**Finding the biaxial strain in its plane that gives WTe2 (single layer) a chosen maximum zone-centre phonon frequency without LO shift**

This section searches for the biaxial strain in its plane that brings the maximum zone-centre phonon frequency without LO shift of WTe2 (single layer) to 228.5 cm⁻¹, to within 0.5 cm⁻¹, using MACE-MPA-0 calculations in MACE. Calculations can be run only at the settings 0, +1, +2 and +3 %, so the answer has to be taken from among these values.

At 0 %, the first run yields 233.9 cm⁻¹. The first run used a setting at one end of the available range, and its result was too high. Only settings on one side of it remain, so the next run uses +2 %, which gives 228.5 cm⁻¹. Since this falls within the tolerance, the search is complete after two runs.